For PbS (rock salt), we want the strain along [001] under uniaxial stress that gives a volume per atom of 25.77 Å³ within 0.03 Å³. Calculations with PBEsol in VASP settle this. We can run the calculations at -1.5, -0.75, 0, +0.75 and +1.5 %, and at no other settings.

We start at 0 % and obtain 25.71 Å³. So far the result is too low, and stretching a crystal usually gives it more volume. That points to +0.75 % as the next setting. It gives 25.86 Å³. The target of 25.77 Å³ lies between the results for 0 % and +0.75 %, which are neighbours among the available settings. Neither is within the tolerance, so the search ends without a match. 0 % comes closest, at 25.71 Å³, and linear interpolation puts the target near +0.30 %.